In this example we had 11 crystals that contain copper and wanted to find one with a maximum zone-centre phonon frequency without LO shift of 209 cm⁻¹, within 10 cm⁻¹. We calculated the maximum zone-centre phonon frequency without LO shift with MACE-MPA-0 in MACE, one candidate at a time. We began by looking up the mean nearest-neighbour distance of each candidate, which earlier calculations had already provided. These values are collected here.

\begin{tabular}{lrr}
\hline
candidate & structure & mean nearest-neighbour distance (Å) \\
\hline
Co2Ni3Cu & C2/m & 2.46 \\
Ba2Cu3O5 & Cmmm & 2.10 \\
Ca3Cu3SbAsP & P-6 & 2.75 \\
TaCo5CuRu & Pmm2 & 2.53 \\
Co3Ni4Cu3 & P4mm & 2.48 \\
CsCuCl2 & P4/nmm & 2.66 \\
NiCu6 & C2/m & 2.54 \\
Ni5CuSb2 & Amm2 & 2.56 \\
YCuSO & Pmm2 & 2.19 \\
CuSnO3 & R-3 & 2.07 \\
Cu2Ru3 & P-3m1 & 2.44 \\
\hline
\end{tabular}

Among crystals that contain copper, a larger mean nearest-neighbour distance had mostly gone together with a lower maximum zone-centre phonon frequency without LO shift in earlier results. This pattern helped us decide which candidate to try. We started with Cu2Ru3. Its maximum zone-centre phonon frequency without LO shift was 259 cm⁻¹. The result was above the target. We therefore picked TaCo5CuRu, with a larger mean nearest-neighbour distance of 2.53 Å, and got 229 cm⁻¹. Using a linear estimate from the last two results, we expected the target at a mean nearest-neighbour distance of about 2.59 Å. Among the remaining candidates, Ni5CuSb2 was nearest, at 2.56 Å. It gave 214 cm⁻¹. Its result fell within the tolerance of the target, and we ended the search after three runs.